The volume per atom of Ga6As5P (Cm) should come to 22.50 Å³, within 0.05 Å³. The biaxial strain in the (001) plane that achieves this is sought with PBE in VASP 6.6.1. The available settings are -2.25, -1.5, -0.75 and 0 %, and nothing in between can be run.

A first calculation at -2.25 % returns 22.40 Å³. So far the result is too low, and stretching a crystal usually gives it more volume. That points to -0.75 %, which gives 22.94 Å³. Between -2.25 % and -0.75 % the value crosses the target. A run at -1.5 %, which lies between, gives 22.67 Å³. With -2.25 % and -1.5 % adjacent and the target of 22.50 Å³ between their results, the search can go no further. Each misses the tolerance. The closer one is -2.25 %, giving 22.40 Å³. A line through both results meets the target at about -1.97 %.